The goal is to find the biaxial strain in the (0001) plane that brings the volume per atom of Zr4N3 (R3m) to 14.33 Å³, with a tolerance of 0.03 Å³. Each run is a MACE-MPA-0 calculation in MACE. The available runs cover -1.6, -0.8, 0, +0.8 and +1.6 %, and no other settings.

The first run, at 0 %, gives 14.05 Å³. At this point the result is too low, and stretching a crystal usually gives it more volume. The search therefore continues with +1.6 %, which yields 14.34 Å³. This is within the tolerance, so the search ends here. By interpolation, the setting for exactly 14.33 Å³ is about +1.545 %.